At which share of Pb replaced by Re does the lattice parameter a of PbTe (rock salt) reach 6.4063 Å, within 0.0030 Å? PBEsol calculations in the unnamed code answer this. Only 0, 3.7, 6.25 and 12.5 % are available as settings for the runs.

A first run at 0 % returns 6.4417 Å.

We start at the end of the available settings, and the value comes out too high. The remaining settings all lie on one side, so we take 3.7 % next and find 6.4069 Å. That is close enough to the target 6.4063 Å, and the search ends. It takes two runs in total.